Among 12 crystals that contain lutetium, which one reaches a band gap of 2.19 eV, within 0.10 eV? Candidates are calculated one by one with HSE06@PBE in GPAW. The crystal structures had been relaxed with r2SCAN before these calculations. Already known for every crystal is the mean atomic mass, given in the table below.

```
candidate	structure	mean atomic mass (u)
LuYCl6	Fm-3m	59.57
LuYAl2O6	P2_1/c	41.38
LaLuO3	C2/m	72.38
LuHO2	Pmn2_1	51.99
Lu2O3	R-3c	79.59
Lu2SO2	Ima2	82.80
Lu3GeN3O2	Fmm2	74.62
La2LuAlO6	C2/m	57.58
KLuS2	R-3m	69.55
LuTaO4	I4_1/amd	69.99
CsLuC2O6	C2/c	42.79
LuAgSe2	P2_12_12_1	110.20
```

For crystals that contain lutetium, earlier results suggest that a higher mean atomic mass usually comes with a smaller band gap, so the choice follows that trend. For LuYCl6, the first candidate, the calculation gives 5.66 eV. Since the result is above the target, I picked LuAgSe2, with a higher mean atomic mass of 110.20 u, and got 2.20 eV. This one is within tolerance: LuAgSe2 at 2.20 eV. That makes two runs in all.